# Estimated Vickers hardness among crystals that contain aluminium

Here the candidates are 10 crystals that contain aluminium, and the target is an estimated Vickers hardness of 7.2 GPa within 0.2 GPa. We compute it with r2SCAN in VASP for one crystal at a time. Earlier calculations give the bulk modulus of each candidate, as listed in the table below.

```
candidate    structure  bulk modulus (GPa)
Al4As3P          P-43m                80.1
Al3P2N            P3m1               107.9
Al2SbAs           P3m1                63.5
Al6SbAs5          P3m1                71.8
AlInSbAs          P3m1                56.5
InAlSb2            R3m                48.8
Al3GaSbAs2P         Pm                72.1
Al2AsP             R3m                83.4
Al3As2N          I-4m2               100.8
Al2InP3           P3m1                82.7
```

Previous results for crystals that contain aluminium indicate that the estimated Vickers hardness is mostly higher when the bulk modulus is higher. That helps us choose among the candidates. The first candidate is AlInSbAs, and its estimated Vickers hardness comes out as 4.5 GPa. The result is below target, so Al2AsP, with a higher bulk modulus of 83.4 GPa, is next. It gives 7.3 GPa. This is the crystal that meets the target of 7.2 GPa, so the search is complete.